Target: a uniaxial stress of -3.5 GPa for HfTiSi2Ge2 (C2), within 0.4 GPa. I vary the strain along [001] under uniaxial stress and calculate with PBE, using VASP. My choice is limited to -1.6, -0.8, +0.8 and +1.6 %.

I start at +0.8 %. It gives 2.1 GPa. Current result: too high. Because more stretching needs more tensile stress, the next setting is -1.6 %. It gives -4.4 GPa. The target lies between the results at -1.6 % and +0.8 %, so I try -0.8 %. It gives -2.2 GPa. The results for -1.6 % and -0.8 % lie on either side of -3.5 GPa, and these two settings are neighbours. Both are outside the tolerance, so the search stops here. -1.6 % comes closest, with -4.4 GPa. A linear estimate gives -1.27 % for the target.